# The pressure at which SiGeO4 (P321) reaches a given band gap

Search for the pressure that brings the band gap of SiGeO4 (P321) to 4.13 eV, within 0.02 eV. The values are calculated with vdW-DF-cx in SIESTA. A relaxation with r2SCAN preceded these calculations. The set of possible settings is fixed. It consists of 0, 3, 6 and 9 GPa.

A first calculation at 0 GPa yields 3.98 eV. A value that is too low at an end setting leaves one direction open. The search takes that direction. 3 GPa gives 4.14 eV. This lies within the tolerance. The search ends.